# Setting the mean nearest-neighbour distance of Zn2Cd4Se3S3 (P3m1) through the biaxial strain in the (0001) plane

The biaxial strain in the (0001) plane is sought at which the mean nearest-neighbour distance of Zn2Cd4Se3S3 (P3m1) reaches 2.5171 Å, within 0.0008 Å. This is answered by calculations with PBE in VASP. Only the settings -0.75, 0, +0.75 and +1.5 % are available for runs.

At 0 %, a first value of 2.5235 Å is obtained. The present value is too high. The side to search is set by a known relation: stretching a crystal usually moves its atoms apart. Accordingly -0.75 % is used. It yields 2.5171 Å. This lies within the tolerance of the target. The search is finished after two runs.